# A screen of crystals of space group P-3m1 for a target band gap

Our target is a band gap of 4.56 eV, within 0.20 eV, among 9 crystals of space group P-3m1. Candidates are calculated one at a time with HSE06 in VASP. Structural relaxation was carried out separately, with PBEsol, ahead of these calculations. The mean atomic mass of each candidate is already available, as the following table shows.

| candidate | mean atomic mass (u) |
|---|---|
| AlGa2N3 | 34.74 |
| YScAl2O6 | 28.38 |
| Sc2AlN3 | 26.49 |
| ZrTi2O6 | 31.44 |
| Zr2SN2 | 48.50 |
| Rb4PtSnBr12 | 89.69 |
| LiSbTe2 | 95.97 |
| Pb3TeSe2 | 151.19 |
| Mg2TiO4 | 22.92 |

Earlier results for crystals of space group P-3m1 show that those with a higher mean atomic mass mostly have a smaller band gap, and we use this to guide the choice among them.

First in line is AlGa2N3. Its band gap is 3.02 eV. The result falls short of the target, which points to a lower mean atomic mass. We therefore take Mg2TiO4 (22.92 u) and obtain 6.04 eV. From a linear estimate based on the last two results, the target corresponds to a mean atomic mass near 28.71 u. The closest remaining candidate is YScAl2O6 (28.38 u), which yields 5.68 eV. Being above the target, this calls for a candidate with a higher mean atomic mass. ZrTi2O6, at 31.44 u, gives 3.03 eV. At this point the search ends without a match. Going by the results so far and the rule that guided the search, the crystal we are looking for should have a mean atomic mass between 28.38 u and 31.44 u, yet none of the untried candidates falls in that range. The closest we came was YScAl2O6, with 5.68 eV.